Target: a Poisson's ratio of 0.217 ± 0.002 for Ge (diamond). Parameter varied: biaxial strain in the (001) plane. Method: PBEsol, Quantum ESPRESSO. The available settings are limited to -2, -1, 0, +1 and +2 %, and each run uses one of these.

The first run is made at -1 % and gives 0.223. Too high. To learn which direction lowers it, the next run is at +1 %, which gives 0.206. The last two runs, joined by a straight line, place the target at about -0.3 %. At 0 %, the nearest setting available, the result is 0.213. No setting meets the tolerance. The target of 0.217 lies between the results for the neighbouring settings -1 % and 0 %, but neither result is close enough. The nearer is 0 %, with 0.213. A straight line between the two results reaches the target at about -0.4 %.